Screening crystals that contain oxygen for a target band gap

Among 11 crystals that contain oxygen, the workflow seeks one with a band gap within 0.20 eV of 1.98 eV, calculating the band gap with HSE06 in the unnamed code for one candidate at a time. Crystal structures come from a prior relaxation with PBEsol.

The mean atomic mass is available for all candidates beforehand:

```
candidate         mean atomic mass (u)
Sc3AlGa4O12 (P1)                 31.64
MgCr2O4 (spinel)                 27.47
InCuO2 (R3m)                     52.59
TiRu3O8 (P2/m)                   39.92
MnGa2O4 (spinel)                 36.91
BaSc2B2O7 (R32)                  30.07
Ba2VMnO6 (Pmm2)                  47.65
SnPb3O (Pm-3m)                  151.26
GeO2 (rutile)                    34.88
LaTaSn2O6 (Pmm2)                 65.33
NiP2O6 (P-1)                     24.07
```

Earlier results for crystals that contain oxygen indicate that those with a higher mean atomic mass mostly have a smaller band gap, and the search uses this.

Starting with GeO2, the result is 3.54 eV. This is too high, so the next candidate has a higher mean atomic mass: LaTaSn2O6, with 65.33 u. It gives 1.88 eV. The search stops here, since this crystal matches 1.98 eV.